Among 10 crystals that contain barium, which has an electronic permittivity of 3.046? We accept a deviation of 0.100. The electronic permittivity comes from PBEsol calculations in VASP, one candidate at a time.

The table below shows the minimum direct gap of each candidate, as found in earlier calculations.

\begin{tabular}{lr}
\hline
candidate & minimum direct gap (eV) \\
\hline
Ba2CdWO6 (Fm-3m) & 3.273 \\
BaC2 (I4/mmm) & 2.120 \\
Ba2TiSiO6 (Fm-3m) & 2.340 \\
BaCdF4 (R-3m) & 4.261 \\
BaI2 (Pnma) & 3.135 \\
BaMgC2O6 (R-3m) & 4.111 \\
BaSrHf2O6 (R3m) & 3.620 \\
Ba2SrTeO6 (R-3) & 3.587 \\
BaLa2ZrO6 (P2\_1/c) & 2.385 \\
Ba2TiO4 (I4/mmm) & 1.954 \\
\hline
\end{tabular}

A guide for crystals that contain barium: when the minimum direct gap is larger, the electronic permittivity is mostly lower. Earlier results show this.

The first calculation, for BaCdF4, gives an electronic permittivity of 2.649. The result falls short of the target, so a smaller minimum direct gap is needed. BaMgC2O6 has 4.111 eV and gives 2.862. The value is too low. Next comes BaSrHf2O6, whose minimum direct gap is smaller, at 3.620 eV. It gives 4.578. This search found nothing. The target was 3.046. Read with the search rule, the results so far put the minimum direct gap of the wanted crystal between 3.620 eV and 4.111 eV. No remaining candidate has a minimum direct gap in that range. The nearest result was 2.862, for BaMgC2O6.